# Which of the crystals that contain carbon meets a set band gap

Using the unnamed code with r2SCAN+D3(BJ), we calculate the band gap of 9 crystals that contain carbon one at a time, until one reaches 2.732 eV within 0.100 eV. The table below lists the mean nearest-neighbour distance for each candidate, as known from earlier calculations.

```
candidate      structure  mean nearest-neighbour distance (Å)
H5C7                P2_1                               1.1367
H2C6S2I2O            P-1                               1.4257
As2TeH4C          P2_1/c                               1.5965
ZnH10C10N2F4      P2_1/c                               1.2264
H2C9S2I2N2           P-1                               1.4143
LiC2N3              Cmcm                               1.3576
PtH12C12N2Cl4        P-1                               1.2946
TiNbAsC           P4/mmm                               2.3857
HgH4C3Br2N           P-1                               1.5163
```

Earlier results for crystals that contain carbon show that those with a larger mean nearest-neighbour distance mostly have a smaller band gap. This guides the choice of candidates.

A first run on LiC2N3 yields 4.385 eV. Too high. Moving to a larger mean nearest-neighbour distance, we try As2TeH4C (1.5965 Å) and get 1.501 eV. A linear estimate based on the last two results gives a mean nearest-neighbour distance of about 1.4945 Å. Of the remaining crystals, HgH4C3Br2N is closest at 1.5163 Å, and its result is 2.786 eV. The search is therefore over: this crystal meets 2.732 eV.